Search among crystals of three elements for a target formation energy

Target: a formation energy of -3.1063 eV/atom (within 0.1000 eV/atom) among 13 crystals of three elements. Candidates are calculated one at a time with r2SCAN using VASP 6.6.1. Known mean nearest-neighbour distance of the candidates, from earlier calculations:

```
candidate          mean nearest-neighbour distance (Å)
Ag9AuBi2 (Cmmm)                                   2.92
Ge4Sn3Te7 (C2/m)                                  3.01
Li2AlPd (F-43m)                                   2.63
TiAl6W (P4/mmm)                                   2.68
Mg3Ti2O7 (Cmc2_1)                                 1.94
Si4GeSn (P3m1)                                    2.39
Mg3Sb2As4 (P-43m)                                 2.73
Ti3NbO8 (P6_3mc)                                  1.96
GaIn3N4 (P-4m2)                                   2.09
Zr5HfN4 (Pm)                                      2.28
AlInSe2 (Pmmm)                                    2.63
K5AgSe3 (P-62m)                                   2.98
ZrTiSe4 (Imma)                                    2.60
```

Within crystals of three elements, earlier data link a larger mean nearest-neighbour distance with a higher formation energy in most cases. This guides the choice, and the rule is not applied beyond crystals of three elements.

TiAl6W comes first and gives -0.3247 eV/atom.

Above target, so a smaller mean nearest-neighbour distance is needed. Mg3Ti2O7, at 1.94 Å, gives -3.1789 eV/atom.

This matches the target of -3.1063 eV/atom within the tolerance, so the crystal is the one looked for.